# Which of the crystals that contain titanium has the wanted density of states near the Fermi level?

The task is to find, among 12 crystals that contain titanium, a crystal whose density of states near the Fermi level is 0.63 states/eV per atom to within 0.03 states/eV per atom. I run WC calculations in FLEUR for one candidate after another. The crystal structures used here had already been relaxed with PBEsol. As a guide, here is the known mean atomic mass of each candidate.

| candidate | mean atomic mass (u) |
|---|---|
| YTiGa (P4/nmm) | 68.83 |
| TiSi2 (Fddd) | 34.68 |
| HfTiCN (P3m1) | 63.09 |
| HfTiSiN (R3m) | 67.11 |
| TiTaSi4 (Amm2) | 56.86 |
| TiAl2Ag (P4/mmm) | 52.43 |
| TiCoNi2Si4 (Pm) | 42.07 |
| Ti3MoSi4 (Pmmm) | 43.99 |
| TiMo (R-3m) | 71.91 |
| Ti3VSi4 (Pmmm) | 38.36 |
| TiWC2 (P-6m2) | 63.93 |
| ZrTi3N4 (Cmmm) | 36.36 |

Within crystals that contain titanium, the earlier data show that a higher mean atomic mass usually means a higher density of states near the Fermi level. This guides which crystal I look at next. First I calculate YTiGa, which gives 1.24 states/eV per atom. The result lies above the target. Next I take Ti3VSi4, with a lower mean atomic mass of 38.36 u, and obtain 0.62 states/eV per atom. This is the crystal I was looking for, so the search ends here.